Calculations with PBE in VASP 6.6.1 determine the thickness of a film with (001) faces that brings the mean nearest-neighbour distance of ScN (rock salt) to 2.19 Å within 0.01 Å. The available settings are limited to 4.5, 9, 13.5 and 18 Å.

First run at 13.5 Å gives 2.22 Å. The result is too high, but a single run does not give the direction. At 4.5 Å: 2.14 Å. The target lies between the results at 4.5 Å and 13.5 Å, so next 9 Å: 2.19 Å. Done: 9 Å, 2.19 Å, after three runs.